To find which of 10 crystals of space group P2_1/c has a maximum zone-centre phonon frequency without LO shift of 239.63 cm⁻¹ within 30.00 cm⁻¹, I calculated the maximum zone-centre phonon frequency without LO shift for one candidate at a time with PBE in VASP 6.6.1. The mean nearest-neighbour distance of every candidate is available from previous calculations, listed below.

| candidate | mean nearest-neighbour distance (Å) |
|---|---|
| Mg3N2O8 | 1.5330 |
| YTaO4 | 2.0268 |
| HfGeO4 | 1.9434 |
| RuSb4 | 2.6786 |
| CdSb4 | 2.8771 |
| GeSnO4 | 1.9364 |
| TaNO | 2.0363 |
| HfO2 | 2.0798 |
| HfSe2 | 2.6643 |
| LaAgTeSe | 2.7841 |

What helps in picking candidates is that, for crystals of space group P2_1/c, earlier results mostly pair a larger mean nearest-neighbour distance with a lower maximum zone-centre phonon frequency without LO shift.

For Mg3N2O8, the first one tried, the maximum zone-centre phonon frequency without LO shift is 1004.25 cm⁻¹. That is too high, so the next candidate should have a larger mean nearest-neighbour distance: HfSe2, with 2.6643 Å. It gives 235.70 cm⁻¹. So this crystal is the one, found after two runs.